## Searching crystals of space group P6_3/mmc for a target mean nearest-neighbour distance

This page records a search among 12 crystals of space group P6_3/mmc for a mean nearest-neighbour distance of 2.8704 Å (tolerance 0.0500 Å). Calculations were done one by one with optB88-vdW in VASP 6.6.1.

The table below lists the mean atomic mass of each candidate, which was already known.

\begin{tabular}{lr}
\hline
candidate & mean atomic mass (u) \\
\hline
LaN & 76.5 \\
YAlO3 & 32.8 \\
LiB & 8.9 \\
Ti3Ga & 53.3 \\
AgB & 59.3 \\
Ti3Sn & 65.6 \\
WMoN2 & 77.0 \\
Sn & 118.7 \\
ScTlS2 & 78.4 \\
BaAuBi & 181.1 \\
BaAgBi & 151.4 \\
TaNi3 & 89.3 \\
\hline
\end{tabular}

Earlier results for crystals of space group P6_3/mmc show that those with a higher mean atomic mass mostly have a larger mean nearest-neighbour distance. I used this to guide the choice.

I started with LiB, which gives 1.9347 Å. That is too low, so next is a crystal with a higher mean atomic mass: Sn, with 118.7 u. It gives 2.8679 Å. That matches the target of 2.8704 Å within the tolerance, so this crystal is the one, found after two runs.